At which biaxial strain in the (001) plane does the strain normal to the plane of LaClO (P4/nmm) reach -3.25 %, within 0.30 %? I answer this with PBEsol calculations in Quantum ESPRESSO 7.5. I can run calculations only at the following settings: -3, -1.5, +1.5 and +3 %.

My first run is at +1.5 %. It gives -1.62 %. So far the result is too high. Because a crystal that is stretched in a plane usually gets thinner across it, the next run used +3 %. It gives -3.21 %. It matches the target of -3.25 % within the tolerance. Search complete.